### Looking for the pressure that gives Mg4CBr4 (I4/mmm) the wanted lattice parameter a

Looking for the pressure that puts the lattice parameter a of Mg4CBr4 (I4/mmm) at 4.630 Å to within 0.007 Å, using r2SCAN calculations in VASP. The available settings are limited to 0, 1.5, 3 and 6 GPa, and the answer must be sought among these.

First run at 0 GPa: 4.760 Å.
1.5 GPa is the next setting to try, since the current value is too high and pressure usually shortens the lattice parameters. It comes out at 4.722 Å.
Going by a linear estimate, about 5.1 GPa. The nearest setting is 6 GPa, giving 4.629 Å.
That matches 4.630 Å within the tolerance. Search finished.